Suppose we need the mean nearest-neighbour distance of Sr2TiNbO6 (P4/mmm) to be 2.1775 Å, to within 0.0020 Å. At which biaxial strain in the (110) plane does that happen? Calculations with PET-OMat-S in UPET can tell us. In this tutorial, the only settings we can run are -1.6, -0.8, 0, +0.8 and +1.6 %.

To begin, a run at 0 % yields 2.1677 Å.
So far the value is too low. Since stretching a crystal usually moves its atoms apart, the next setting should lie on the side this points to, so we try +1.6 %. It gives 2.1772 Å.
This result is close enough to the target of 2.1775 Å, and the search stops here after two runs.